# A search for a set volume per atom across crystals of space group Pm

We search 11 crystals of space group Pm for a volume per atom of 24.54 Å³ within 0.60 Å³, running PET-MAD-S 1.6 in UPET 0.3.1 on one candidate after another.

We have the mean atomic mass for all candidates in advance, as listed here.

| candidate | mean atomic mass (u) |
|---|---|
| HfTi3Si4 | 54 |
| CuSnBi2 | 150 |
| SiGe2 | 58 |
| Si5PbN8 | 33 |
| In3Ag3BiSb | 125 |
| Cu4AgAs3S4 | 60 |
| Al2InSbAs4 | 74 |
| NiPt2IrSi4 | 94 |
| YScAlInN4 | 41 |
| Y2GaBP4 | 48 |
| GaAl3N4 | 26 |

Earlier results for crystals of space group Pm show that a higher mean atomic mass mostly goes with a larger volume per atom. This guides the choice of the next candidate.

We start with HfTi3Si4, which gives 15.38 Å³.

Too low. The next choice is In3Ag3BiSb, with a higher mean atomic mass of 125 u, and it returns 24.58 Å³.

This crystal fits the target of 24.54 Å³, and the search stops here.